The following question is considered: which of 8 crystals of space group P3m1 that contain phosphorus has a minimum direct gap of 1.029 eV, within 0.040 eV? The minimum direct gap is obtained with LDA+SOC in GPAW, one candidate after another. Relaxation of the crystal structures had been carried out with PBEsol before the present calculations were made. The table below lists the known mean atomic mass of each candidate.

```
candidate   mean atomic mass (u)
Ga3AsP2                     57.7
Al2In2AsP3                  56.4
Al3AsP2                     36.3
Ga2AsP                      61.3
Ga2BP3                      40.5
Al2Ga2AsP3                  45.2
Al2GaP3                     36.1
AlGa2P3                     43.2
```

The selection makes use of the observation, from earlier results for crystals of space group P3m1 that contain phosphorus, that a higher mean atomic mass is mostly accompanied by a smaller minimum direct gap. A value of 1.139 eV results for Al2In2AsP3, the first candidate. Since the value exceeds the target, a candidate with a higher mean atomic mass is chosen, namely Ga3AsP2 (57.7 u). The calculation yields 1.026 eV. This crystal is therefore the one that was sought, and the search ends.